Selecting by minimum direct gap among crystals that contain beryllium

In this section I look among 14 crystals that contain beryllium for one whose minimum direct gap is 1.588 eV, to within 0.200 eV. Each candidate was calculated in turn with HSE06@PBE, using GPAW 26.7.0. The crystal structures used here had previously been relaxed with PBE.

The candidates and their known mean atomic masses are as follows.

```
candidate,structure,mean atomic mass (u)
BeCd2HgS4,Pm,70.3
ZnBeCd2Se4,Pm,76.9
MgBeSe2,P6_3mc,47.8
BeCl2,P3_121,26.6
MgBeS4,P2_1/c,26.9
Be3HgS4,Cm,44.5
Be2GaN2Cl,P-6m2,25.2
BeCdSi2P4,I-4,37.7
K4BeAsP,R3m,38.8
BeSe,wurtzite,44.0
BeCd2HgSe4,Pm,93.8
CsBe2BO3F2,R32,27.5
BeCdSeS,Cm,58.1
LaBe2N2Cl,P-6m2,36.7
```

My choice is guided by earlier results for crystals that contain beryllium, in which those with a higher mean atomic mass mostly show a smaller minimum direct gap. A first calculation, for LaBe2N2Cl, gives 3.249 eV. Too high. The next choice is therefore BeCdSeS, with a higher mean atomic mass of 58.1 u. Its result is 2.531 eV. On a linear estimate, the target corresponds to a mean atomic mass of about 86.2 u. Among the candidates not yet tried, BeCd2HgSe4 is closest with 93.8 u. Its result is 1.251 eV. A linear estimate from the last two results places the target near a mean atomic mass of 84.4 u. The closest remaining candidate is ZnBeCd2Se4 (76.9 u), which gives 1.743 eV. With this, I have found the crystal sought. The search took four runs.